Our goal is to find, among 11 crystals of four elements, a crystal with an effective hole mass of 0.91 mₑ, to within 0.03 mₑ. The effective hole mass is calculated with LDA in GPAW, one candidate at a time. One thing to keep in mind is that the structures were relaxed with rev-vdW-DF2 before these calculations were done.

Earlier calculations give us the band gap of every candidate, as listed here:

```
candidate,structure,band gap (eV)
Ge5Sn3Se5S3,Pm,0.6
Ge4TeSeS2,Pc,0.6
GeSnTeSe,P2_1/m,0.4
Al2B2AsN3,Pmm2,1.0
ZnGe2Sn3O6,P4mm,1.3
WMo3Te5S3,Pm,0.7
GeSnPb2S4,Pm,0.7
MoSiBr4N2,Amm2,1.4
WSiBi2O8,Pm,1.5
CdSnI2Br2,C2/m,1.6
MnSnP2S6,C2,0.7
```

Earlier results give a useful rule for crystals of four elements: where the band gap is larger, the effective hole mass is mostly larger as well. We let this guide the choice.

Starting with Ge4TeSeS2, the effective hole mass is 0.26 mₑ. As the result falls short of the target, Al2B2AsN3, with a larger band gap of 1.0 eV, is calculated next and gives 0.65 mₑ. Linearly, the last two results point to a band gap near 1.3 eV. The closest candidate still open is ZnGe2Sn3O6 at 1.3 eV, which gives 0.90 mₑ. This is the crystal we were looking for, so the search ends here.